We want the strain along [010] under uniaxial stress at which the transverse strain of CuAuSn2 (Pmma) comes to -0.6 %, give or take 0.1 %. Calculations with PBE in GPAW should tell us. We can run the calculations at -3, -1.5, +1.5 and +3 % and at no other settings.

First up is -3 %, giving 1.1 %.
So far the result is too high. We know that a crystal that is stretched in one direction usually shrinks across it, so that points to +1.5 % as the next setting. It gives -0.6 %.
The search ends here, since this is within the tolerance. Total: two runs.